## Screening crystals that contain strontium for a chosen formation energy

Among 12 crystals that contain strontium, I want the one whose formation energy comes to −3.11 eV/atom within 0.10 eV/atom. The formation energy is calculated with PBEsol in VASP 6.6.1, candidate by candidate. From earlier calculations I already have the volume per atom of each candidate:

```
candidate             volume per atom (Å³)
BaSrZrSnO6 (P4/nmm)                  14.06
SrZrAl2O6 (P4/mmm)                    9.99
Sr2Hg (I4/mmm)                       37.00
SrLi2Nb2O7 (I4/mmm)                  11.68
SrCaPBr (P4/mmm)                     27.51
Sr2TaAlO6 (C2/m)                     11.76
Sr5CdO6 (Pmmm)                       16.21
SrSi2 (P6/mmm)                       22.11
Sr2CdSi2O7 (P-42_1m)                 14.76
SrCaTa2O6 (Amm2)                     12.09
SrHfSnPbO6 (P4/mmm)                  13.64
BaSrPb2S6 (I-42m)                    27.93
```

Earlier results for crystals that contain strontium show that those with a larger volume per atom mostly have a higher formation energy. I use this to choose the next candidate.

I begin with Sr2Hg and get −0.42 eV/atom.

Too high, so next a crystal with a smaller volume per atom: Sr2CdSi2O7, at 14.76 Å³. It gives −2.76 eV/atom.

Linear estimate: a volume per atom of about 11.43 Å³. Among the remaining crystals SrLi2Nb2O7 comes closest at 11.68 Å³. It gives −2.79 eV/atom.

Since the value is too high, I pick SrZrAl2O6, whose volume per atom is smaller at 9.99 Å³. Result: −3.07 eV/atom.

That is the one. I stop here.